The task is to find the biaxial strain in the (001) plane at which MnFeNi5Pt (Pmmm) has a maximum atomic spin moment of 3.10 μB. A deviation of 0.01 μB is allowed. Each run is a calculation with LDA, done in SIESTA. All structures were first relaxed. This was done with PBEsol. The allowed settings are -4.5, -3, -1.5 and 0 %. We cannot run a calculation at any other setting.

Start with 0 %. The calculation returns 3.14 μB. The first run used a setting at one end of the range, and its value is too high. Only settings on one side remain. The next run uses -3 %. It gives 3.06 μB.

By a linear estimate, the target is reached at about -1.5 %. We take -1.5 %, the nearest setting. The run gives 3.10 μB. The result lies within the tolerance. We are done after three runs.